Search over biaxial strain in the (001) plane for a target strain normal to the plane in TiCo (CsCl type)

At which biaxial strain in the (001) plane does TiCo (CsCl type) attain a strain normal to the plane of -4.3 %, within 0.4 %? The question was addressed by a series of WC calculations in GPAW 26.7.0. Runs can be carried out at -3, -1.5, +1.5 and +3 % and at no other settings.

Starting at -3 % gave 4.4 %. As the result is too high and a crystal that is stretched in a plane usually gets thinner across it, the search was moved accordingly. With +1.5 %, -1.9 % was obtained.

A straight line through the last two runs reaches the target at about +3.2 %. The nearest available setting, +3 %, gave -4.1 %. With this result inside the tolerance, the search was concluded after three runs.